We search for the biaxial strain in the (001) plane that brings the mean nearest-neighbour distance of Si5Sn (Imm2) to 2.3614 Å. The tolerance is 0.0010 Å. All runs use PET-OMAD-S in UPET 0.3.1. Runs are possible only at -3, -2, -1 and 0 %.

At 0 %, the first run yields 2.3841 Å. So far the result is too high. Since stretching a crystal usually moves its atoms apart, the next run uses -2 %. The result is 2.3688 Å.

By a linear estimate, the target lies at about -3.0 %. The next run is at -3 %, the nearest available setting. It yields 2.3610 Å. This result meets the target. The search stops after three runs.

The table below lists all runs in the order they were made.

```
strain (%),mean nearest-neighbour distance (Å)
0,2.3841
-2,2.3688
-3,2.3610
```